From a set of 12 crystals of four elements, a crystal with a band gap of 2.032 eV, allowing a deviation of 0.200 eV, is to be found. Each candidate is calculated individually in SIESTA at the PBE level. Relaxed structures from r2SCAN served as input for the calculations reported here.

The candidates are listed below together with their mean atomic mass, which is known beforehand.

```json
[
  {"candidate": "Li2TaNbO6", "structure": "P4/m", "mean atomic mass (u)": 38.37},
  {"candidate": "BaGeCO", "structure": "P3m1", "mean atomic mass (u)": 59.49},
  {"candidate": "SrZr2PbO6", "structure": "P4/mmm", "mean atomic mass (u)": 57.33},
  {"candidate": "GaInHgSe4", "structure": "I-4", "mean atomic mass (u)": 100.15},
  {"candidate": "LaLuMgO4", "structure": "I4mm", "mean atomic mass (u)": 57.45},
  {"candidate": "V7WCN5", "structure": "Amm2", "mean atomic mass (u)": 44.46},
  {"candidate": "TiCuIrW", "structure": "P4mm", "mean atomic mass (u)": 121.87},
  {"candidate": "BaSrHf2O6", "structure": "Cmcm", "mean atomic mass (u)": 67.79},
  {"candidate": "PtSnPb4C4", "structure": "P3m1", "mean atomic mass (u)": 119.06},
  {"candidate": "Mg4ZrHfO8", "structure": "C2/m", "mean atomic mass (u)": 35.35},
  {"candidate": "Ba4Sn5PbO15", "structure": "P4/mmm", "mean atomic mass (u)": 63.60},
  {"candidate": "NbWPC", "structure": "Pmma", "mean atomic mass (u)": 79.93}
]
```

Among crystals of four elements, earlier results show that the band gap is mostly smaller where the mean atomic mass is higher. The candidates are chosen with this in mind. A first calculation is made for BaGeCO, yielding 0.000 eV. A lower mean atomic mass is sought in the next candidate because the last result lies below the target. This leads to Mg4ZrHfO8, with 35.35 u, which gives 3.997 eV. From the last two results, a linear estimate points to a mean atomic mass of roughly 47.22 u. Among those left, V7WCN5 is closest with 44.46 u. It returns 0.000 eV. Drawing a straight line through the last two points, the target should sit near a mean atomic mass of 39.83 u. Li2TaNbO6 is nearest among those left, with 38.37 u, and comes out at 1.968 eV. The search ends here, since this crystal reaches the target of 2.032 eV within the tolerance after four runs.